To find a crystal among 8 crystals that contain gallium with a volume per atom of 17.14 Å³ (within 0.30 Å³), candidates were calculated one after another at the PBE+SOC level using the unnamed plane-wave code.

Each candidate's mean atomic mass, known in advance, is listed below.

\begin{tabular}{lr}
\hline
candidate & mean atomic mass (u) \\
\hline
GaN (zinc blende) & 41.9 \\
GaAs (WC type) & 72.3 \\
GaAs (Pmm2) & 72.3 \\
GaGe (zinc blende) & 71.2 \\
GaSb (zinc blende) & 95.7 \\
GaAs (zinc blende) & 72.3 \\
GaAs (Imm2) & 72.3 \\
GaP (rock salt) & 50.3 \\
\hline
\end{tabular}

The choice among the candidates is guided by earlier results for crystals that contain gallium, in which a higher mean atomic mass mostly came with a larger volume per atom. We began with GaSb, whose volume per atom comes out as 29.99 Å³. Being too high, this led us to a candidate with a lower mean atomic mass, namely GaP (50.3 u), for which the calculation gives 17.18 Å³. With this result, the search has found the crystal it was looking for, after two runs.